At which biaxial strain in the (0001) plane does the minimum direct gap of Ba2CuO2F (R-3m) reach 3.254 eV, within 0.009 eV? I answer this with TASK calculations in VASP 6.6.1. All calculations start from structures relaxed with another method, r2SCAN. For this exercise, runs are possible at -1, 0, +1 and +2 % only.

Starting at 0 %, I obtain 3.199 eV.

This is too low, and one run does not tell me which way to go. So I make a second run at +1 %, which gives 3.139 eV.

According to a linear estimate from the last two runs, about -0.9 % should hit the target. The nearest available choice is -1 %. It yields 3.248 eV.

That is close enough to 3.254 eV, and the search ends.